For 10 crystals of three elements, the elastic constant C12 is calculated successively with PET-OMat-S in UPET until one is found with a value of 49.77 GPa, within 5.00 GPa.

The volumes per atom of the candidates are known from previous calculations and are given below.

| candidate | structure | volume per atom (Å³) |
|---|---|---|
| Si3Ge5Sn2 | R3m | 25.0 |
| VIrSi | P-62m | 14.0 |
| In5As2N3 | I-4m2 | 20.8 |
| ScTaC2 | R-3m | 11.8 |
| Mn6FeCu | Pm-3 | 11.2 |
| CoNi6Pt | R-3m | 11.6 |
| Ni2AgIr3 | P3m1 | 14.0 |
| Si3Ge4Sn3 | R3m | 26.4 |
| Ag3Au3Sb2 | P-6m2 | 19.9 |
| GaAu6Si2 | P-62m | 17.3 |

Earlier results for crystals of three elements show that those with a larger volume per atom mostly have a lower elastic constant C12, and this tendency guides the choice of candidates.

For Ni2AgIr3, the first candidate, the elastic constant C12 is found to be 172.54 GPa. This result is too high, so a crystal with a larger volume per atom is taken next: Si3Ge4Sn3, whose volume per atom is 26.4 Å³. It gives 30.11 GPa. According to a straight line through the two most recent results, the target corresponds to a volume per atom of about 24.7 Å³. The candidate closest to this value is Si3Ge5Sn2, with 25.0 Å³, and it produces 30.89 GPa. As the result is too low, In5As2N3 is chosen next, its volume per atom of 20.8 Å³ being smaller. It produces 50.10 GPa. The result matches the target of 49.77 GPa, so this crystal is the one sought, found after four runs.